Dependence of the minimum direct gap of AlInO3 (R32) on strain along [1-100] under uniaxial stress

The strain along [1-100] under uniaxial stress required for AlInO3 (R32) to have a minimum direct gap of 3.073 eV, within a tolerance of 0.008 eV, is found through a series of MS2 calculations in GPAW 26.7.0. Before these calculations, the structures had been relaxed using PBEsol. Calculations are available only at the settings 0, +0.75, +1.5 and +2.25 %.

A first calculation at +1.5 % yields 3.024 eV. This value is too low, and a single run does not show which direction to take, so a second run is made at 0 %. It gives 3.119 eV.

A straight line through the last two runs reaches the target at about +0.73 %. The nearest available setting is +0.75 %, which gives 3.077 eV. This satisfies the tolerance, which concludes the search.